Biaxial strain in the (0001) plane and the mean nearest-neighbour distance of WMoC2 (P6_3/mmc)

The aim is to find the biaxial strain in the (0001) plane at which the mean nearest-neighbour distance of WMoC2 (P6_3/mmc) reaches 2.1728 Å, within 0.0010 Å. Calculations with PBEsol in VASP 6.6.1 are used to answer this. Calculations are available only at -1.5, -0.75, 0, +0.75 and +1.5 %, so the question can be answered only for these settings.

At 0 %, the initial calculation yields 2.1856 Å. Given that stretching a crystal usually moves its atoms apart, and that the present value is too high, the setting −0.75 % follows. Its result is 2.1789 Å. According to a linear estimate from the last two runs, the target lies at about −1.43 %. A run at the nearest available setting, −1.5 %, gives 2.1724 Å. Since the target of 2.1728 Å is met within the tolerance, the search stops here.